The aim was to find the pressure at which the mean nearest-neighbour distance of GaSbTe2Se (R3m) reached 2.811 Å, within 0.004 Å. This was determined by calculations with r2SCAN+rVV10 in VASP 6.6.1. The available settings were limited to 0, 1, 2 and 4 GPa, and no runs were made at other values.

The first run, at 1 GPa, gave 2.829 Å.

It was known that pressure usually brings the atoms closer together. As the value was too high, 4 GPa was chosen next, and it gave 2.801 Å.

From the last two runs, a linear estimate placed the target at roughly 2.9 GPa. The nearest setting available was 2 GPa, which gave 2.819 Å.

2 GPa and 4 GPa were neighbouring settings, and the target of 2.811 Å lay between their results, but neither result was within the tolerance. The closer one came from 2 GPa, with 2.819 Å. A straight line between the two results reached 2.811 Å at about 2.9 GPa.